For ZrTiO4 (Pmn2_1) we are looking for the biaxial strain in the (001) plane that gives a mean nearest-neighbour distance of 1.8986 Å, with a tolerance of 0.0005 Å. The calculations use PBE in CP2K. The list of possible settings is short: -2, -1, 0, +1 and +2 %. Nothing outside that list can be run.

A first run at +2 % gives 1.9033 Å. The value so far is too high. We know that stretching a crystal usually moves its atoms apart, so the next setting should be on the side this points to. That is 0 %, and it gives 1.8999 Å. From the last two runs, a linear estimate says about −0.8 %. We go to −1 %, as close as we can get, and the result is 1.8985 Å. That is within the tolerance, and the search stops after three runs.